Which of 9 films with (010) faces that contain oxygen reaches an electron affinity of 4.65 eV within 0.10 eV? We answer this by calculating each candidate in turn with PBE in CP2K. The structures come from a prior relaxation with PBEsol. The following table collects the band gap of the candidates, taken from earlier calculations.

```
candidate       crystal structure    film  band gap (eV)
Li2TaNbO6(010)               Amm2   6.6 Å          4.013
Cd2SnO4(010)                 Pbam  10.0 Å          0.692
ZrHfO4(010)                  Pmmn   5.4 Å          2.589
LiYO2(010)                 P2_1/c   6.1 Å          2.901
LuTaO4(010)                  P2/c   5.4 Å          4.702
BaSeO3(010)                P2_1/m   8.5 Å          3.566
Zn2SiO4(010)                 Pbam   4.7 Å          1.767
ZrGeO4(010)                  Cmmm  13.4 Å          1.118
V2CdO6(010)                  C2/m   7.1 Å          2.284
```

The choice follows a trend in earlier results for films with (010) faces that contain oxygen: a larger band gap usually comes with a smaller electron affinity.

1. Our first calculation, on LuTaO4(010), returns 3.09 eV.
2. The value falls short, so we move to BaSeO3(010), with a smaller band gap of 3.566 eV. It returns 2.39 eV.
3. BaSeO3(010) breaks the rule of thumb, since its result moves away from the target. Other factors besides the band gap matter, so the search continues. Since the value lies below the target, we choose a smaller band gap and calculate ZrGeO4(010) (1.118 eV), which gives 6.31 eV.
4. From a linear estimate, the target lies at a band gap of about 2.155 eV. Among the candidates left, V2CdO6(010) is closest with 2.284 eV, giving 4.71 eV.

The search therefore ends with this crystal after four runs.